**A search among crystals of space group C2/m that contain oxygen for a given Young's modulus**

Which of 11 crystals of space group C2/m that contain oxygen has a Young's modulus of 130 GPa, to within 10 GPa? To answer this, candidates are calculated one after another with PBEsol, using VASP 6.6.1. The volume per atom of each candidate is known from earlier calculations and is listed below.

```
candidate	volume per atom (Å³)
SiGe2SnO8	9.64
Si2GeSnO8	9.26
Na2AlCoO4	9.37
GeO2	9.90
Li3In2CoO6	9.98
Sr6Si2SO	28.76
Na2LiCo3O6	8.89
AlCu3Rh2O6	10.99
NaSc2AgO4	12.00
Sr2BiSbO6	14.73
LiCo2AgO4	9.34
```

The choice among the candidates draws on earlier results for crystals of space group C2/m that contain oxygen, in which those with a larger volume per atom mostly have a lower Young's modulus.

The first candidate is Na2LiCo3O6, whose Young's modulus comes out as 229 GPa. As the value is too high, the search moved to a larger volume per atom, taking Sr2BiSbO6 (14.73 Å³). The outcome was 126 GPa. This identifies the crystal sought, and no further candidates need to be examined.